Screening crystals that contain lead by Young's modulus

This section looks for a Young's modulus of 82.9 GPa among 13 crystals that contain lead, with a tolerance of 6.0 GPa. Calculations use SevenNet-l3i5 in SevenNet 0.13.0 and are done one by one.

Earlier calculations provide the volume per atom for all candidates. They are listed here.

<table>
<tr><th>candidate</th><th>structure</th><th>volume per atom (Å³)</th></tr>
<tr><td>GePb</td><td>zinc blende</td><td>33.51</td></tr>
<tr><td>CdPtPb</td><td>P-42m</td><td>24.71</td></tr>
<tr><td>Al3GaPb2O8</td><td>P1</td><td>14.99</td></tr>
<tr><td>ZrHfTi2Pb4O12</td><td>I4mm</td><td>14.15</td></tr>
<tr><td>FeRu2Pb</td><td>Heusler</td><td>15.51</td></tr>
<tr><td>SiGe2Pb</td><td>P-4m2</td><td>27.03</td></tr>
<tr><td>Si11Pb</td><td>P3m1</td><td>22.24</td></tr>
<tr><td>TaAlPb2O6</td><td>P4/mmm</td><td>12.59</td></tr>
<tr><td>Sr2TiPbO6</td><td>P4/mmm</td><td>13.94</td></tr>
<tr><td>LaAuPb</td><td>P6_3mc</td><td>27.80</td></tr>
<tr><td>Zn3Sn2PbP6</td><td>P-4m2</td><td>23.89</td></tr>
<tr><td>ZrSnPb2O6</td><td>R3m</td><td>14.82</td></tr>
<tr><td>BaSn2PbO6</td><td>Pmm2</td><td>14.52</td></tr>
</table>

For crystals that contain lead, a larger volume per atom mostly goes with a lower Young's modulus. The choice of candidate follows this.

The search begins with SiGe2Pb. The calculated Young's modulus is 53.8 GPa. This is too low. A crystal with a smaller volume per atom is next: Zn3Sn2PbP6, with 23.89 Å³. It gives 72.8 GPa. Drawing a straight line through the last two results gives a volume per atom near 22.22 Å³. Next is Si11Pb, with 22.24 Å³. It gives 83.0 GPa. This is the crystal sought. The search ends after three runs.